## Finding the share of Hg replaced by Zn that gives CdHg3S4 (P-43m) a chosen lattice parameter a

This section searches for the share of Hg replaced by Zn that gives CdHg3S4 (P-43m) a lattice parameter a of 5.843 Å, within 0.020 Å, using MACE-MPA-0 in MACE 0.3.16. In this workflow the setting can take the values 0, 33.3, 66.7 and 100 % and nothing in between.

Our first setting is 66.7 %. The result is 5.706 Å. The value is too low. With only one run we cannot tell the direction, so we try 100 % next and get 5.570 Å. Drawing a straight line through the last two results, we expect the target near 33 %. We run the closest available setting, 33.3 %, and get 5.847 Å. That is close enough to 5.843 Å to fall within the tolerance, and the search stops after three runs.